We look for a crystal among 16 crystals that contain barium whose formation energy is -2.0484 eV/atom, within 0.1000 eV/atom. The formation energy is calculated with PBEsol, using GPAW, for one candidate after the other.

The table below collects the volume per atom of the candidates, taken from earlier calculations.

```
candidate           volume per atom (Å³)
BaTe2S (P-42_1m)                  31.560
BaCaO2 (P-6m2)                    16.801
BaZrB2O6 (R-3)                    12.980
BaZrAl2O6 (R32)                   10.844
Ba2MnHgO4 (P4/mmm)                18.024
BaLu2Ti (P-6m2)                   28.075
BaNa2IN (P4/mmm)                  25.799
BaGeO3 (R-3m)                     13.051
Ba2GeSnO6 (P4/mmm)                13.057
BaIn2AgRh (I4mm)                  24.545
Ba2SiGeF12 (C2/m)                 13.449
Ba2ReGeO6 (P-3m1)                 14.765
Ba2SrHf3O9 (Cmmm)                 14.299
BaMoS4 (I4_1/a)                   27.351
BaCo2As2 (I4/mmm)                 18.968
Ba3Te2Se (P-6m2)                  39.740
```

For crystals that contain barium, a larger volume per atom has mostly gone together with a higher formation energy in earlier results, and this helps us decide which candidate to try.

First, we calculate BaNa2IN. The result is -0.6205 eV/atom. Since the result is above the target, we look for a smaller volume per atom. Ba2ReGeO6, at 14.765 Å³, gives -2.0419 eV/atom. With a result this close to -2.0484 eV/atom, this crystal is the answer, found after two runs.